# Searching crystals of space group P3m1 for a target Fermi velocity

We calculate the Fermi velocity of 15 crystals of space group P3m1 one after another, with r2SCAN in VASP, until one lands within 0.20 ×10⁵ m/s of 9.87 ×10⁵ m/s. Earlier calculations supply the mean nearest-neighbour distances listed here for all candidates.

| candidate | mean nearest-neighbour distance (Å) |
|---|---|
| NbWCN | 2.20 |
| HfTaC | 2.22 |
| WMoSiC | 2.29 |
| CuAuSnSb | 2.70 |
| TiNbCN | 2.20 |
| HfGeSnC | 2.26 |
| Ag2PdSn | 2.78 |
| InAg | 2.90 |
| InAuSb2 | 2.71 |
| NbVSi | 2.45 |
| TaVCN | 2.14 |
| CaGeCO | 2.05 |
| Si2GeC | 2.04 |
| V2GeSn | 2.53 |
| ZnCuS2 | 2.28 |

In crystals of space group P3m1, a larger mean nearest-neighbour distance usually comes with a higher Fermi velocity, according to earlier results. The search relies on this.

We start with CaGeCO. Its Fermi velocity comes out as 1.72 ×10⁵ m/s. That is too low, so the next candidate has a larger mean nearest-neighbour distance: Ag2PdSn, at 2.78 Å. It gives 7.24 ×10⁵ m/s. The result falls short of the target. We move to a larger mean nearest-neighbour distance and pick InAg (2.90 Å), which gives 9.96 ×10⁵ m/s. That is within the tolerance, so this crystal is the one sought. The search stops here.